The target is an elastic constant C11 of 99 GPa, within 9 GPa, and the candidates are 13 crystals of three elements. Calculations with r2SCAN+D3(BJ)-ATM in the unnamed plane-wave code are run for one candidate after another. The following table gives the mean nearest-neighbour distance of the candidates, as obtained in earlier calculations.

| candidate | mean nearest-neighbour distance (Å) |
|---|---|
| La3Te2S (I4/mmm) | 2.99 |
| TiAl2Ag (P4/mmm) | 2.80 |
| Ga2SbAs (P3m1) | 2.51 |
| ZrSiO4 (P-42_1m) | 1.83 |
| ZrTiS4 (P-3m1) | 2.50 |
| TiSiO4 (F-43m) | 1.65 |
| In2TeS (P3m1) | 2.69 |
| Mg2SnO4 (spinel) | 2.00 |
| ScAlO3 (R3c) | 1.91 |
| ZnCdSe2 (P-4m2) | 2.50 |
| Zn2SeS (P-4m2) | 2.36 |
| LiAuO (I4/mmm) | 1.99 |
| In4SbN3 (P-43m) | 2.29 |

Previous results for crystals of three elements point to a common trend, in which candidates with a larger mean nearest-neighbour distance mostly have a lower elastic constant C11. This trend is used to pick the next candidate. The first calculation is for ZrSiO4. Its elastic constant C11 comes out as 321 GPa. To bring the value down, the next candidate should have a larger mean nearest-neighbour distance. The choice is TiAl2Ag, at 2.80 Å, which gives 213 GPa. Because the value is too high, the search turns to La3Te2S, which has a larger mean nearest-neighbour distance (2.99 Å). The calculation gives 102 GPa. This crystal is the one that was looked for, so the search ends here.